## Adjusting pressure to reach a chosen mean nearest-neighbour distance in VWO5 (I4mm)

The mean nearest-neighbour distance of VWO5 (I4mm) should come to 1.78 Å (tolerance 0.01 Å). The pressure is varied, and each setting is calculated with PBE in VASP. The available settings are 0, 3, 6 and 12 GPa, and no others can be run.

First run at 3 GPa: 1.82 Å. Pressure usually brings the atoms closer together. With the value too high, that points to 6 GPa as the next setting. Result: 1.80 Å.

The step helped but fell short. Next is 12 GPa, with 1.78 Å. Target reached, and the search ends after three runs.